Calculations with MACE-MPA-0 in MACE 0.3.16 are used, one candidate at a time, to find which of 14 crystals of space group R3m reaches an elastic constant C44 of 41 GPa, allowing 1 GPa.

For each candidate the mean nearest-neighbour distance is already known from earlier calculations, and these values are collected in the following table.

```
candidate   mean nearest-neighbour distance (Å)
Al2CO                                    1.9374
Li2Ta3MnO8                               2.0321
GaBiSbAs                                 2.9025
Ga2AsP                                   2.4079
In5SbAs4                                 2.6963
GeSn9                                    2.7939
MgSiN2                                   1.7959
Rb4ZnAsP                                 2.9734
Li4ZnIn2Co                               2.6976
Si9C                                     2.2336
Zn5TeSe2S2                               2.4371
Cu5Se2S3                                 2.2860
GaAuTe2                                  2.6884
HgGeSb2                                  2.7281
```

Earlier results for crystals of space group R3m point to a tendency for the elastic constant C44 to be lower when the mean nearest-neighbour distance is larger, and the search makes use of this.

First to be calculated is Cu5Se2S3, which comes out at 17 GPa. That is too low, so a crystal with a smaller mean nearest-neighbour distance is chosen next: Al2CO, whose mean nearest-neighbour distance is 1.9374 Å. It gives 73 GPa. Following a straight line through the last two results, the target should lie at a mean nearest-neighbour distance of about 2.1366 Å. The nearest candidate still available is Si9C, with 2.2336 Å, and it gives 41 GPa. The result lies within the allowed deviation from the target, and this crystal ends the search.